The task is to find, among 11 crystals that contain oxygen, a crystal with a density of states near the Fermi level of 0.643 states/eV per atom to within 0.040 states/eV per atom. Each candidate is calculated in turn with PBE+U in VASP.

Values of the volume per atom from earlier calculations are available for all candidates and appear in the table that follows.

```
candidate                  volume per atom (Å³)
CoPtO2 (R-3m)                              10.5
TiWO4 (Cmmm)                               11.3
CaCuTeO (Pmmm)                             23.0
TiTaPb2O6 (P4/mmm)                         13.2
CoO (rock salt)                             9.6
GaCuO2 (P3m1)                              12.4
ZnSnO2 (P-4m2)                             15.4
CuO (P4_2/mmc)                             10.9
FeO (rock salt)                            10.0
BaMoO3 (cubic perovskite)                  13.6
MnCoO2 (R-3m)                              10.5
```

Since earlier results for crystals that contain oxygen show a larger volume per atom mostly accompanying a lower density of states near the Fermi level, the search among them relied on this tendency.

Starting with CaCuTeO, the calculated density of states near the Fermi level is 0.475 states/eV per atom. To raise the result, we choose a crystal with a smaller volume per atom, ZnSnO2 at 15.4 Å³, which gives 0.056 states/eV per atom. The result for ZnSnO2 moved away from the target, against the rule of thumb, so the volume per atom is not all that counts. The search continues. With the result too low, the search moves to TiWO4, whose volume per atom of 11.3 Å³ is smaller, and obtains 0.653 states/eV per atom. Its value matches the target of 0.643 states/eV per atom within the tolerance, so this crystal is the one the search was looking for.